Finding the biaxial strain in the (0001) plane at which Si7SnC8 (P3m1) reaches a target density

We want to know at which biaxial strain in the (0001) plane the density of Si7SnC8 (P3m1) comes to 3.96 g/cm³, allowing 0.02 g/cm³ either way. PBEsol calculations in the unnamed plane-wave code will tell us. The settings you can choose from are -2.4, -1.2, 0, +1.2 and +2.4 %, and nothing in between can be run.

We start at 0 % and get 3.89 g/cm³. So far the value is too low. Since stretching a crystal usually lowers its density, the next run uses −1.2 %, which gives 3.97 g/cm³. That meets the target of 3.96 g/cm³ within the tolerance, and the search ends.